Here the task is to find which biaxial strain in the (100) plane gives Hf4NbN5 (I4/mmm) a volume per atom of 11.298 Å³, within 0.030 Å³, and PET-OMat-S calculations in UPET do the work. Keep in mind, though, that runs are possible at -2.4, -1.2, 0, +1.2 and +2.4 % and nowhere in between.

The first run is at 0 %, and it comes out at 11.547 Å³. The value so far is too high, and since stretching a crystal usually gives it more volume, the next setting to try is −1.2 %, which gives 11.386 Å³. Drawing a straight line through the last two points puts the target near −1.9 %, so we go to −2.4 %, the closest available setting, and get 11.227 Å³. The target of 11.298 Å³ lies between the results for the neighbouring settings −2.4 % and −1.2 %, and since there is nothing available between them and neither result is within the tolerance, no setting meets the target. The closest is −2.4 %, with 11.227 Å³. A straight line between the two would hit the target at about −1.9 %.